The Fermi velocity was to come to 6.7 ×10⁵ m/s, within 0.1 ×10⁵ m/s, for one of 8 crystals that contain tantalum. The candidates were calculated singly with AM05 in Elk. Relaxation of the structures had been done with PBE, ahead of the calculations listed here.

The table below lists the known mean atomic mass of each candidate.

| candidate | structure | mean atomic mass (u) |
|---|---|---|
| TaV | R-3m | 115.9 |
| TaP | WC type | 106.0 |
| TaWN2 | Pmm2 | 98.2 |
| Ta2Cu | P4/mmm | 141.8 |
| TaV | Cmmm | 115.9 |
| TaV | P2_1/m | 115.9 |
| TiTaC2 | P4/mmm | 63.2 |
| TaGe | zinc blende | 126.8 |

For crystals that contain tantalum, a higher mean atomic mass had mostly gone with a lower Fermi velocity in earlier results, and this was used to decide which candidate to try.

First, TaWN2 was calculated: 5.0 ×10⁵ m/s. Being too low, the result pointed to a lower mean atomic mass. TiTaC2 (63.2 u) was calculated next and gave 6.7 ×10⁵ m/s. That result was within the tolerance, and the search among the crystals ended with this one.